**Finding the strain along [001] under uniaxial stress that gives ZrHfO4 (P-4m2) a chosen band gap**

We want to find the strain along [001] under uniaxial stress at which ZrHfO4 (P-4m2) has a band gap of 4.323 eV, give or take 0.004 eV. To do so, we run calculations with PBEsol in PySCF 2.15.1. The calculations can only be carried out at a fixed set of settings, namely 0, +1.2, +2.4 and +3.6 %.

The search opens at 0 %, with a result of 4.237 eV.

The first run already used a setting at one end of the available range, and its result came out too low. That leaves only settings on one side to try, so the next run uses +2.4 %. It gives 4.292 eV.

A linear estimate from the last two runs puts the target near +3.8 %. The nearest setting we can use is +3.6 %, and it yields 4.323 eV.

That result lies within the tolerance, and the search ends here, after three runs.